# Searching among crystals that contain boron for a target effective hole mass

We search among 14 crystals that contain boron for a crystal with an effective hole mass of 0.37 mₑ, within 0.04 mₑ. We calculate the effective hole mass for one candidate at a time with LDA in CP2K 2026.2.

For each candidate, the band gap is known from earlier calculations, as the following table shows.

| candidate | structure | band gap (eV) |
|---|---|---|
| Al2GaB2As5 | Imm2 | 0.298 |
| GaB2P3 | Imm2 | 0.363 |
| BN | zinc blende | 4.469 |
| AlBP2 | R3m | 0.394 |
| Al2B4P3N3 | Amm2 | 0.435 |
| B2Te5 | I4/m | 0.608 |
| BAs | zinc blende | 1.201 |
| ScAlBN3 | P3m1 | 2.591 |
| B2SbP | P-4m2 | 0.635 |
| Al2BP3 | P3m1 | 0.856 |
| ScAlB2N4 | P3m1 | 1.817 |
| GaB3As4 | P-43m | 0.469 |
| MgZrB2O6 | R-3 | 4.338 |
| B3SbAsP | P3m1 | 0.516 |

For crystals that contain boron, a larger band gap mostly goes with a larger effective hole mass in earlier results. We use this trend to choose the next candidate.

B2Te5 comes first, with a calculated effective hole mass of 0.29 mₑ. To bring the value up, we move to Al2BP3, which has a larger band gap (0.856 eV). Its result is 0.34 mₑ. This crystal is therefore the one we look for, and the search ends.